**Finding the thickness of a film with (11-20) faces that gives HfMoCN (P3m1) a set work function**

We sought the thickness of a film with (11-20) faces at which the work function of HfMoCN (P3m1) reached 3.812 eV to within 0.010 eV, using LDA calculations in SIESTA. All structures had first been relaxed with PBEsol. Runs were possible only at 4.5, 5.9, 7.4 and 8.9 Å.

Starting at 8.9 Å, we obtained 3.903 eV. Because the first run, at an extreme setting, already gave a value that was too high, the search could only move in one direction. 7.4 Å came next and gave 3.899 eV. The change was in the right direction but too small, so we went on to 5.9 Å, which gave 3.817 eV. That result lay close enough to the target of 3.812 eV, so no further runs were made.

The following table records each run in the sequence in which it was performed.

| thickness (Å) | work function (eV) |
|---|---|
| 8.9 | 3.903 |
| 7.4 | 3.899 |
| 5.9 | 3.817 |